### Matching a target band gap within crystals that contain selenium

This entry searches 12 crystals that contain selenium for one whose band gap is 0.30 eV to within 0.03 eV. Candidates are calculated one after another with PBE, using GPAW. For each candidate the formation energy is already known from earlier calculations, and these values are collected in the following table.

| candidate | structure | formation energy (eV/atom) |
|---|---|---|
| In2Cu2Se3S | C2 | -0.4577 |
| Mg3Se2S | Imm2 | -1.3123 |
| AlMo4Se8 | F-43m | -0.6350 |
| Na2SeO | P4/mmm | -0.7851 |
| Cd3HgSe2S2 | P3m1 | -0.5365 |
| TaNbGeSe | P1 | -0.4302 |
| MgZn3Se4 | Pm-3m | -0.6032 |
| Rb5AuSe3 | P-62m | -0.8371 |
| Cs2Se3 | Cmc2_1 | -0.8447 |
| As4TeSeO4 | C2/m | -0.4971 |
| Cd2SeS | Pm | -0.6403 |
| YAgSe2 | P3m1 | -1.0872 |

Among crystals that contain selenium, a higher formation energy has generally gone together with a smaller band gap in earlier results, which helps to decide which candidate to try.

The calculation for Mg3Se2S, the first candidate, yields a band gap of 2.65 eV. To bring the result down, a crystal with a higher formation energy is needed, and As4TeSeO4, with a formation energy of -0.4971 eV/atom, gives 0.29 eV. This result lies within the tolerance, and the crystal is the one sought.